The density of Si5Ge2C3 (I-4m2) as a function of biaxial strain in the (001) plane

At which biaxial strain in the (001) plane does the density of Si5Ge2C3 (I-4m2) come to 3.83 g/cm³, within 0.01 g/cm³? I answered this with PBEsol calculations in Quantum ESPRESSO 7.5. The settings are limited to -1.6, -0.8, 0, +0.8 and +1.6 %, so any run has to use one of them.

The first run, at 0 %, gave 3.88 g/cm³.

The current value is too high. Stretching a crystal usually lowers its density, so I chose +1.6 % as the next setting. It gave 3.82 g/cm³.

Since this lies within the tolerance, no further runs were needed. The search took two runs in total.